Out of 12 crystals that contain gallium, we want one whose elastic constant C12 comes to 40 GPa, with a tolerance of 5 GPa. The elastic constant C12 is computed with SevenNet-l3i5 in SevenNet 0.13.0, one candidate after another.

Here are the formation energies of the candidates, all from earlier calculations.

```
candidate,structure,formation energy (eV/atom)
Sr3Ga,Fm-3m,-0.02
Ga2CdGeN4,I-4,-0.19
Ga3Te2S,P-3m1,-0.24
YSc2Ga2N5,I-4m2,-1.10
Ga2In3Sb3As2,R3m,-0.13
AlGaCo,half-Heusler,-0.29
Al2GaAsN4,P-42m,-0.52
ScAl2GaN4,P-42m,-1.18
Ti3GaN2,P6_3/mmc,-1.45
GaCuSO,P3m1,-0.70
LuGa3O6,R3,-2.25
MgZnGa4O8,F-43m,-1.95
```

For crystals that contain gallium, earlier results suggest that the formation energy and the elastic constant C12 move in opposite directions: a higher formation energy mostly means a lower elastic constant C12. The choice of candidate follows this rule.

Our first candidate, AlGaCo, gives an elastic constant C12 of 90 GPa. We are above the target. The next crystal, Sr3Ga, has a higher formation energy (−0.02 eV/atom) and gives 16 GPa. A straight line through the last two results puts the target at a formation energy of about −0.11 eV/atom. Among the remaining candidates, Ga2In3Sb3As2 comes nearest (−0.13 eV/atom), and it gives 30 GPa. Too low. We pick Ga3Te2S, whose formation energy is lower at −0.24 eV/atom, and obtain 41 GPa. Its value is close enough to 40 GPa, which makes it the crystal we wanted. The search took four runs.